### The Debye temperature of WO3 (P6/mmm) as a function of share of W replaced by Mo

The aim is to find, by calculation with PBE in the unnamed code, the share of W replaced by Mo for which the Debye temperature of WO3 (P6/mmm) equals 580.4 K within 6.0 K. Calculations are available at 0, 33.3, 66.7 and 100 % and at no other settings.

The search opens with a run at 66.7 %, which gives 630.1 K.

Too high as it stands, the result leaves open which direction to take, so a second calculation follows at 100 %. It yields 678.2 K.

Drawing a straight line through the two latest points, one expects the target at roughly 32 %. At 33.3 %, the nearest setting available, the calculation gives 594.3 K.

That step was in the right direction, though too short. Going on to 0 % gives 564.6 K.

Between 0 % and 33.3 %, two adjacent settings, the target of 580.4 K is passed, but both results miss it by more than the tolerance. Of these, 33.3 % comes nearest, at 594.3 K. Linear interpolation places the target at about 18 %.